The question is simple to state: what pressure gives Sc2AlIn3N6 (Pmm2) a band gap of 0.98 eV, to within 0.01 eV? Calculations with PBEsol in VASP 6.6.1 provide the answer. For this question, I am limited to 0, 2, 4 and 8 GPa.

A run at 0 GPa comes first, and it yields 0.90 eV. At the extreme setting I started from, the result was too low. With just one direction left open, 2 GPa is next, and it gives 0.98 eV. That is close enough to the target of 0.98 eV, and I stop after two runs.